# The pressure at which ZrHf2TiO8 (P-4m2) reaches the target volume per atom

The task is to determine the pressure that brings the volume per atom of ZrHf2TiO8 (P-4m2) to 10.70 Å³ ± 0.02 Å³, by calculations with PET-MAD-S 1.6 in UPET 0.3.1. No setting other than 0, 1.5, 3 and 6 GPa is available for a run.

At 0 GPa, the starting point, the result is 10.88 Å³.

The value so far is too high. Since pressure lowers the volume per atom, the next setting is 3 GPa. It gives 10.70 Å³.

With the target at 10.70 Å³, the result falls within the tolerance. The search therefore stops.